Looking through crystals of three elements for a given minimum optical phonon frequency

Here 13 crystals of three elements are checked one at a time for a minimum optical phonon frequency of 109 cm⁻¹, to within 4 cm⁻¹, using r2SCAN in the unnamed plane-wave code.

Here is the volume per atom of each candidate, from earlier calculations.

```
candidate  structure  volume per atom (Å³)
NiPtSi2       Pmc2_1                13.458
Ta2CdMo      Heusler                17.693
NiCuO2          R-3m                10.315
MgCdS2        P4/mmm                19.144
Mg3ZnS4        P-43m                21.888
ZnPbP2         I-42d                23.871
HfWSi           P3m1                17.772
AlPO4            I-4                15.366
ScTaO4        Cmc2_1                12.639
NaAlTe2        I-42d                33.868
TiReSi         P-62m                14.269
Zr2HfN3        P-3m1                11.906
LuAlO3           R32                10.968
```

Earlier results for crystals of three elements show that those with a larger volume per atom mostly have a lower minimum optical phonon frequency. We use this to choose the next candidate.

The first candidate is TiReSi. Its minimum optical phonon frequency comes out at 147 cm⁻¹. The last result sits above the target. Next comes Mg3ZnS4, with its larger volume per atom of 21.888 Å³, and it gives 110 cm⁻¹. This crystal meets the target, and we stop.